# Adjusting biaxial strain in the (001) plane to reach a target net spin moment per atom for Fe3Ni2 (P4/mmm)

The aim is to find the biaxial strain in the (001) plane at which the net spin moment per atom of Fe3Ni2 (P4/mmm) reaches 1.73 μB, within 0.01 μB. This is determined with PBEsol calculations in VASP. Runs are available at -2, -1, 0, +1 and +2 % and at no intermediate or further settings.

At −1 %, the first calculation gives 1.66 μB.
The value is below the target, and the direction of change is not yet known, so a second run is done at 0 %, giving 1.69 μB.
The straight line through the two most recent results crosses the target at about +1.3 %. At +1 %, the nearest setting available, the result is 1.73 μB.
With 1.73 μB at +1 %, the target is met after three runs.